Question: which of 11 films with (010) faces has an electron affinity of 1.999 eV, within 0.100 eV? Method: r2SCAN+rVV10 in VASP 6.6.1, one candidate per run. All calculations start from structures that had been relaxed with PBE. Earlier calculations provide these values of the band gap:

| candidate | crystal structure | film | band gap (eV) |
|---|---|---|---|
| Ga3SbP2(010) | Imm2 | 12.2 Å | 0.7 |
| AlIn3P4(010) | Cm | 8.3 Å | 1.7 |
| Al4SbAsP2(010) | Cm | 6.1 Å | 0.4 |
| B2AsN(010) | C2/m | 5.2 Å | 0.4 |
| LiInSe2(010) | Pna2_1 | 12.8 Å | 2.2 |
| LiPbIO(010) | C2/m | 4.1 Å | 3.5 |
| In3SbP2(010) | Imm2 | 13.1 Å | 0.6 |
| Ba2PdO3(010) | Immm | 4.1 Å | 1.1 |
| AlGa2Sb2As(010) | Imm2 | 8.6 Å | 1.0 |
| GeSnS2(010) | Cm | 7.9 Å | 1.2 |
| BaAg2SnSe4(010) | I222 | 3.9 Å | 2.1 |

The choice is guided by earlier results for films with (010) faces. In these, a larger band gap mostly comes with a smaller electron affinity.

The first run is for In3SbP2(010). Its electron affinity is 4.173 eV.

Too high. BaAg2SnSe4(010) is chosen next for its larger band gap of 2.1 eV. The result is 3.861 eV.

This is too high. A crystal with a larger band gap is next: LiPbIO(010), with 3.5 eV. It gives 2.047 eV.

The search ends with this crystal, after three runs. Its result is within the tolerance.